Sought is the one among 9 crystals that contain scandium whose effective electron mass equals 0.39 mₑ within 0.07 mₑ. Each candidate is calculated in turn with r2SCAN using the unnamed plane-wave code. Before these calculations, all structures had been relaxed with PBEsol. Earlier calculations give the following values of band gap for the candidates.

```
candidate,structure,band gap (eV)
LuScSiGeO7,P1,5.2
Sc2Ga2SiO8,C2/m,4.0
ScAlGa4In2O12,P1,2.9
Sc3AlInN5,Cm,1.6
LuScSi2O7,C2,5.3
YSc3Al2N6,C2/m,0.9
Sc4InN5,C2/m,1.1
KScTi2O6,Amm2,2.9
LuScTa2O8,Cm,4.2
```

Since earlier results for crystals that contain scandium show a larger effective electron mass mostly where the band gap is larger, the candidates are chosen with this in mind.

First comes LuScTa2O8, whose effective electron mass comes out as 1.89 mₑ. Since the result is too high, the next candidate has a smaller band gap. Sc3AlInN5, with 1.6 eV, gives 0.51 mₑ. A straight line through the last two results puts the target at a band gap of about 1.4 eV. Of the candidates left, Sc4InN5 comes nearest (1.1 eV), and it gives 0.42 mₑ. Since the result falls within the tolerance of the target, this crystal is the answer and the search ends.